Task: find the biaxial strain in the (0001) plane that brings the density of SiO2 (P6_322) to 1.97 g/cm³. The result may deviate by 0.01 g/cm³. We compute with PBE in Quantum ESPRESSO. Only the following settings can be computed: -1.2, 0, +1.2 and +2.4 %.

The first run is at 0 %. It gives 2.06 g/cm³.

The value so far is too high. We know that stretching a crystal usually lowers its density. The next setting is therefore +1.2 %. It gives 2.01 g/cm³.

From the last two runs, a straight line gives about +2.2 %. We take +2.4 %, the nearest setting. It returns 1.97 g/cm³.

This is within the tolerance. The search ends.